The task is to find, among 15 crystals that contain silicon, a crystal with a transverse speed of sound of 2.3 km/s, within 0.1 km/s. Each candidate is calculated in turn with PET-MAD-S 1.6 in UPET 0.3.1.

From earlier calculations we already know the volume per atom of each candidate:

| candidate | volume per atom (Å³) |
|---|---|
| SrCdSi (P-6m2) | 26.815 |
| TiVSiGe (Pm) | 14.390 |
| HfTiIr2Si4 (Pm) | 14.902 |
| Mg2SiGeN4 (Pc) | 11.182 |
| Ru2SiGe (Heusler) | 12.990 |
| TaNb2Si3C6 (P3m1) | 12.260 |
| TiTaSi2 (Pmmm) | 15.032 |
| TiWSiGe (Pmm2) | 15.127 |
| Si2GeSn5 (I-42m) | 29.644 |
| PdPtSi2 (Pmc2_1) | 14.935 |
| Si3Ge3P8 (C2) | 19.495 |
| Si5C (P3m1) | 16.662 |
| Si3Ge4Pb (R3m) | 23.757 |
| TiSiN2 (R-3m) | 8.567 |
| LuIn2Si (P4/mmm) | 21.308 |

Earlier results for crystals that contain silicon show that those with a larger volume per atom mostly have a lower transverse speed of sound. We use this to guide the choice. The search begins with Si3Ge4Pb, which gives 2.7 km/s. That is too high, so the next candidate should have a larger volume per atom: SrCdSi, with 26.815 Å³. It gives 2.6 km/s. With the result above the target, the next choice is Si2GeSn5, which has a larger volume per atom of 29.644 Å³. Its result is 2.2 km/s. This crystal is the one we were looking for, and the search stops here.